# A target ionisation energy among films with (010) faces

This search runs through 11 films with (010) faces one by one. It stops at an ionisation energy of 5.706 eV, within 0.200 eV. All calculations use HSEsol in the unnamed code. These calculations start from structures relaxed with PBEsol. Earlier calculations supply the band gap for each candidate. The table below gives them.

```
candidate         crystal structure    film  band gap (eV)
GaIn2Sb2As(010)                Imm2  13.3 Å          0.553
HfTiO4(010)                      Pc  14.8 Å          4.582
Sc3AlN4(010)                   C2/m   6.2 Å          2.077
BaSrZn2S2O2(010)               Amm2   9.6 Å          3.125
YScN2(010)                     C2/m   6.6 Å          1.895
NbAlO4(010)                    Pnc2   9.2 Å          4.302
Na2Ag3Cl5(010)                 C2/m   7.9 Å          3.374
In2Ag3BiO6(010)                C2/m  15.3 Å          2.510
VTlO3(010)                     Pbcm  21.9 Å          3.838
ZrTiPb2O6(010)                 Amm2   4.0 Å          2.479
TiPtSi(010)                    Pnma   3.8 Å          0.210
```

Earlier results for films with (010) faces show a trend. Those with a larger band gap mostly have a higher ionisation energy. This guides the choice.

First up: HfTiO4(010), with a calculated ionisation energy of 8.444 eV. That is too high. The next candidate has a smaller band gap: ZrTiPb2O6(010), at 2.479 eV. It gives 5.752 eV. This is the crystal sought. The search ends.